Searching zinc vacancies for a given defect formation energy

Here the search is over 10 zinc vacancies for a defect formation energy of 1.9 eV, allowing 0.1 eV. The calculations are done one at a time with MACE-MPA-0 in MACE 0.3.16.

Earlier calculations give the outward shift of the neighbours for every candidate, listed below.

```
candidate,crystal structure,defect,mean outward shift of neighbours (Å)
Zn2SnO4,spinel,"Zn vacancy, cell of 27 atoms",0.15
Zn4CdSe4S,R3m,"Zn vacancy (site 2 of 4), cell of 29 atoms",-0.10
ZnSb2O6,P4_2/mnm,"Zn vacancy, cell of 35 atoms",0.01
Zn2CdHgS4,P3m1,"Zn vacancy (site 1 of 2), +2.4% biaxial strain in the (0001) plane, cell of 31 atoms",-0.02
Zn2TeSe,P3m1,"Zn vacancy (next to 1 Se and 3 Te), +3% biaxial strain in the (0001) plane, cell of 35 atoms",-0.16
MgZn3O4,I-42m,"Zn vacancy (site 2 of 2), cell of 31 atoms",0.17
Zn4GeSnO8,F-43m,"Zn vacancy, cell of 27 atoms",0.11
MgZnTe2,P3m1,"Zn vacancy (site 2 of 2), cell of 31 atoms",-0.11
MgZn3HgS5,R3m,"Zn vacancy (site 1 of 3), cell of 29 atoms",0.01
ZnCdO2,P3m1,"Zn vacancy (site 3 of 3), cell of 35 atoms",0.41
```

For zinc vacancies, earlier results show that those with a larger outward shift of the neighbours mostly have a higher defect formation energy. That helps decide which candidate to try next.

The first candidate is the Zn vacancy in Zn4GeSnO8, with a defect formation energy of 4.8 eV. Since the result is too high, I moved to a crystal with a smaller outward shift of the neighbours, namely the Zn vacancy in Zn2TeSe (−0.16 Å), which gives 1.9 eV. With this result the crystal counts as a match for 1.9 eV, and no further candidates need to be checked.